Selecting from crystals that contain tin by formation energy

Exercise: which of 8 crystals that contain tin has a formation energy of -1.96 eV/atom, within 0.09 eV/atom? The formation energy is calculated one candidate at a time with PBE in ABINIT 10.8.3. For each candidate, the volume per atom from earlier calculations is:

```
candidate    structure  volume per atom (Å³)
HfSn3O8           P3m1                29.663
SnO2            P3_121                18.446
Ca4SnPbO8         P2/m                13.852
GeSn       zinc blende                30.101
Cu3Sn       Cu3Au type                14.605
Si2SnO6             C2                14.851
Ti4ZnSnC2        P-6m2                14.526
Y2MgAu2Sn         P3m1                23.977
```

In earlier results for crystals that contain tin, crystals with a larger volume per atom mostly have a higher formation energy. This rule, which applies to crystals that contain tin, directs the search.

A first calculation, for GeSn, yields a formation energy of 0.03 eV/atom.

This result is too high. A crystal with a smaller volume per atom is tried next. That is Ti4ZnSnC2, with a volume per atom of 14.526 Å³. It gives -0.67 eV/atom.

The result exceeds the target. We therefore choose Ca4SnPbO8, whose volume per atom is smaller (13.852 Å³), and obtain -2.27 eV/atom.

After three runs, the interval for volume per atom has narrowed to 13.852 Å³ to 14.526 Å³. This follows from the results and from the rule used to choose each candidate. Since no untried candidate lies in the interval, no further run is made. The closest value found was -2.27 eV/atom, obtained for Ca4SnPbO8.